The goal is the biaxial strain in the (100) plane at which Ba2ZnN2 (I4/mmm) has a mean nearest-neighbour distance of 2.102 Å, to within 0.002 Å. Runs use LDA in SIESTA. Settings available for runs: -3, -2, -1 and 0 %. Intermediate values are not covered.

The first run, at -3 %, gives 2.089 Å.

The current result is too low, and stretching a crystal usually moves its atoms apart. The search therefore moves to -1 % and obtains 2.116 Å.

From a linear estimate the target lies at about -2.0 %. Running at the nearest setting, -2 %, yields 2.102 Å.

That is close enough to the target of 2.102 Å, and no further runs are needed.